Searching over biaxial strain in the (0001) plane for a target density in Ge3Sn3N8 (R-3m)

For Ge3Sn3N8 (R-3m), we look for the biaxial strain in the (0001) plane that gives a density of 6.679 g/cm³ (within 0.010 g/cm³). Calculations with SevenNet-0 in SevenNet will tell us. Keep in mind that we cannot pick any setting we like. Runs exist for 0, +0.75, +1.5 and +2.25 % and nothing else.

We start at 0 %. The result is 6.798 g/cm³.

So far the value is too high. Since stretching a crystal usually lowers its density, the search moves to +0.75 %. That run gives 6.725 g/cm³.

Fit a straight line to the last two points. The target falls at roughly +1.22 %. So we run at +1.5 %, the nearest setting. We get 6.653 g/cm³.

Here we must stop. The results for +0.75 % and +1.5 % bracket the target of 6.679 g/cm³. Yet both miss the tolerance, and there is no setting between them. We report +1.5 % as the closest, with 6.653 g/cm³. Linear interpolation puts the target near +1.23 %.

All runs are collected in the following table. They appear in the order in which they were done.

```
strain (%),density (g/cm³)
0,6.798
0.75,6.725
1.5,6.653
```